**Identification of a crystal with a specified minimum direct gap among crystals of space group C2/m**

The aim is to identify which of 10 crystals of space group C2/m has a minimum direct gap of 0.874 eV within 0.200 eV. Candidates are calculated one after another with HSE06 in the unnamed plane-wave code.

Values of mean nearest-neighbour distance from earlier calculations are given for each candidate in the following table.

```
candidate  mean nearest-neighbour distance (Å)
MgBi2O6                                   2.01
In2O3                                     2.08
Ti3Pb2O8                                  1.99
MgTa2O6                                   1.88
MgSb2O6                                   1.93
Mg6Se5S                                   2.67
MgP2O6                                    1.57
MgAs2O6                                   1.71
In2S3                                     2.48
Pb5SeS4                                   2.98
```

In earlier results for crystals of space group C2/m, the minimum direct gap is mostly smaller when the mean nearest-neighbour distance is larger. The selection of candidates is based on this.

As the first candidate, MgBi2O6 is calculated, and its minimum direct gap comes out as 1.579 eV.

This result is above the target, so a crystal with a larger mean nearest-neighbour distance is taken next: In2O3, whose mean nearest-neighbour distance is 2.08 Å. It gives 2.626 eV.

Contrary to expectation, In2O3 gives a value further from the target. This indicates that the mean nearest-neighbour distance is not all that counts, and further candidates are considered. A larger mean nearest-neighbour distance is sought in the next candidate because the last result lies above the target. This leads to In2S3, with 2.48 Å, which gives 1.466 eV.

A linear estimate from the last two results places the target near a mean nearest-neighbour distance of 2.68 Å. The closest remaining candidate is Mg6Se5S, at 2.67 Å, which yields 2.886 eV.

The result for Mg6Se5S moved away from the target, contrary to the rule of thumb, which shows that the mean nearest-neighbour distance is not the only factor. The search is continued. A larger mean nearest-neighbour distance is sought in the next candidate because the last result lies above the target. This leads to Pb5SeS4, with 2.98 Å, which gives 0.846 eV.

The target is thereby met within the tolerance, and this crystal is taken as the one looked for.